## Among crystals that contain indium, a crystal with the wanted density of states near the Fermi level

Among 8 crystals that contain indium, the aim is to find a crystal with a density of states near the Fermi level of 0.295 states/eV per atom, within 0.003 states/eV per atom. The calculations use PBEsol in GPAW with local orbitals and treat one candidate at a time. The calculations start from structures that had been relaxed beforehand with r2SCAN. Each candidate's mean atomic mass is known beforehand and is shown in the following table.

```
candidate	mean atomic mass (u)
Ga2InBi2As (I-4m2)	124.52
In2Cu3Bi (Amm2)	104.88
Ga2In2Te3Se (Pmm2)	103.86
In2GeTe2S2 (Imm2)	88.80
In2Cu3Sb (Amm2)	90.34
In3Pd2 (P-3m1)	111.46
In2Cu3Sn (Amm2)	89.83
InAg3 (Cu3Au type)	109.61
```

Since earlier results for crystals that contain indium show that those with a higher mean atomic mass mostly have a lower density of states near the Fermi level, the mean atomic mass of each candidate offered a guide to where its density of states near the Fermi level would lie. The search starts with In2Cu3Bi, which gives a density of states near the Fermi level of 0.341 states/eV per atom. With the value too high, a candidate with a higher mean atomic mass follows. InAg3, whose mean atomic mass is 109.61 u, gives 0.306 states/eV per atom. The last two results, joined by a straight line, point to a mean atomic mass of about 111.10 u. Running In3Pd2 (111.46 u), the nearest remaining, gives 0.297 states/eV per atom. This is the crystal sought, since its result meets the target of 0.295 states/eV per atom.